Matching a target elastic constant C13 within crystals of space group P-3m1

Which of 16 crystals of space group P-3m1 has an elastic constant C13 of 22.30 GPa, within 5.00 GPa? I calculate the elastic constant C13 with r2SCAN in the unnamed plane-wave code, one candidate at a time.

For each candidate, the volume per atom from earlier calculations is:

| candidate | volume per atom (Å³) |
|---|---|
| HfTa2C3 | 11.51 |
| Ta2NbP3 | 16.13 |
| MgCdTe2 | 27.45 |
| Lu2O3 | 12.68 |
| Ba2SrF6 | 18.60 |
| SnPb2S3 | 25.96 |
| Rb2PdC2 | 26.46 |
| Ba3ZrHf2O9 | 14.67 |
| Mg3Bi2 | 27.91 |
| YGa2InO6 | 11.93 |
| AlGaCu2O4 | 10.39 |
| K3NaS2O8 | 14.45 |
| ZrTiC2 | 11.62 |
| LaSc2N3 | 13.55 |
| Y2InN3 | 13.94 |
| Hf2TaC3 | 11.97 |

The choice follows what earlier results show for crystals of space group P-3m1, namely that the elastic constant C13 tends to fall as the volume per atom rises. The search begins with Y2InN3. Its elastic constant C13 is 88.57 GPa. The result is above the target. Next is Ba2SrF6, with a larger volume per atom of 18.60 Å³, which gives 46.04 GPa. That is too high, so I take a crystal with a larger volume per atom next: SnPb2S3, whose volume per atom is 25.96 Å³. It gives 43.85 GPa. Above the target. A crystal with a larger volume per atom comes next, MgCdTe2 with 27.45 Å³, giving 33.50 GPa. Too high, so I move to a larger volume per atom and pick Mg3Bi2 (27.91 Å³). The result is 19.84 GPa. With this crystal the search is complete after five runs.